I looked for the biaxial strain in the (0001) plane at which the volume per atom of Cd5Te2Se2S (R3m) reaches 29.82 Å³, within 0.09 Å³, by calculating it with PET-OMat-S in UPET 0.3.1. Only -4.5, -3, -1.5 and 0 % can be used as settings.

At -1.5 %, the first calculation yields 31.04 Å³. At this point the result was too high. It is known that stretching a crystal usually gives it more volume, so the next run used -3 % and gave 30.46 Å³. A linear estimate from the last two points gives about -4.7 %, so I chose the nearest available setting, -4.5 %. This yields 29.88 Å³. The value is within the tolerance, so the search was complete after three runs.